We searched 12 crystals that contain strontium for one with a formation energy of −2.75 eV/atom (within 0.10 eV/atom). Candidates were calculated one after another with MACE-MPA-0 in MACE 0.3.16.

Values of volume per atom for all candidates were available from earlier calculations:

| candidate | volume per atom (Å³) |
|---|---|
| SrHfNbPbO6 (F-43m) | 14.12 |
| Sr2RuSnO6 (P4/mcc) | 13.21 |
| Sr2ZrPbO6 (I4/m) | 14.80 |
| SrTi2SnO6 (Fm-3m) | 12.28 |
| Sr2CN2Cl2 (C2/m) | 21.62 |
| BaSrAl7Ga (Cm) | 22.71 |
| SrLaTi2O6 (I-42m) | 12.33 |
| SrCaCd2 (Heusler) | 31.37 |
| SrZr2PbO6 (Pmm2) | 15.06 |
| SrAu2O4 (I4_1/a) | 14.65 |
| SrTiRu2Si2 (P4mm) | 20.06 |
| SrCaSn2O6 (Amm2) | 13.81 |

Earlier results for crystals that contain strontium showed that those with a larger volume per atom mostly have a higher formation energy. This guided the choice of candidates.

First calculated was SrTiRu2Si2, with a formation energy of −0.49 eV/atom. The value was above the target. We moved to a smaller volume per atom and took SrLaTi2O6 (12.33 Å³), which gave −3.36 eV/atom. Following a straight line through the last two points, we aimed for a volume per atom of about 13.97 Å³. The nearest remaining crystal, SrHfNbPbO6 at 14.12 Å³, gave −2.79 eV/atom. The result was within the tolerance, and the search ended with this crystal.